For CuS (P6_3mc), we look for the biaxial strain in the (0001) plane that gives a strain normal to the plane of 1.465 % within 0.300 %. Each run is a calculation with r2SCAN+D3(BJ)-ATM in the unnamed code. Runs are available at -2.4, -1.2, +1.2 and +2.4 % and at no other settings.

The first run, at +2.4 %, gives -2.497 %.

It is known that a crystal that is stretched in a plane usually gets thinner across it. With the present value too low, the search therefore continues with -1.2 %, and the result is 1.271 %.

This result lies within the tolerance of the target, and the search ends here.